The question is which of 16 crystals with the wurtzite structure has a minimum direct gap of 10.112 eV, within 0.400 eV. Candidates were calculated one after another with PBE0 using VASP 6.6.1. Before the present calculations, all structures had been relaxed using PBE.

Known values of mean atomic mass for the candidates are given in the table.

```
candidate	mean atomic mass (u)
BeO	13
CdTe	120
InSb	118
ZnTe	96
SnC	65
GeC	42
MgS	28
ZnSe	72
GaP	50
MgO	20
BeS	21
InP	73
InAs	95
HgTe	164
BN	12
HgS	116
```

In the search, use was made of the tendency, seen in earlier results for crystals with the wurtzite structure, of a higher mean atomic mass to go mostly with a smaller minimum direct gap. The first candidate is InAs, whose minimum direct gap was calculated as 0.771 eV. This result is too low, so a candidate with a lower mean atomic mass was taken next: BN, with a mean atomic mass of 12 u. It gave 10.649 eV. Drawing a straight line through the last two results gives a mean atomic mass of about 17 u. Calculation of MgO, the nearest remaining candidate at 20 u, yielded 5.720 eV. As the value fell short of the target, BeO, whose mean atomic mass is lower at 13 u, was calculated next and gave 10.075 eV. With this, the sought crystal was found after four runs in total.